**Selection of a crystal from crystals of space group P3m1 that contain tellurium for a set band gap**

The aim was to find which of 12 crystals of space group P3m1 that contain tellurium had a band gap of 0.505 eV, within 0.040 eV. The band gap was calculated with PBEsol+D3(BJ) in GPAW for one candidate at a time. Structural relaxation had been carried out separately, with r2SCAN, prior to these calculations. Values of the mean atomic mass, already known for every candidate, are given in the table below.

| candidate | mean atomic mass (u) |
|---|---|
| Mg3Zn2CdTe6 | 90.14 |
| MgCdTeS | 74.09 |
| MgHg2Te2S | 118.79 |
| LiGaTe2 | 82.97 |
| Mg6Te2Se3S | 55.83 |
| Zn5PbTe6 | 108.31 |
| ZnHgTeSe | 118.14 |
| Cd6Te2Se3S | 99.89 |
| Zn5SnTe6 | 100.93 |
| Zn2TeSe | 84.33 |
| Zn5HgTe6 | 107.76 |
| Zn6Te2Se3S | 76.37 |

Earlier work on crystals of space group P3m1 that contain tellurium had shown a general tendency for a higher mean atomic mass to accompany a smaller band gap, and the search followed this tendency.

For Zn6Te2Se3S, the first candidate, the calculated band gap was 0.343 eV. As the value fell short of the target, the next candidate was MgCdTeS, whose mean atomic mass was lower at 74.09 u. The result was 0.522 eV. This result identified the crystal that had been sought, after two runs.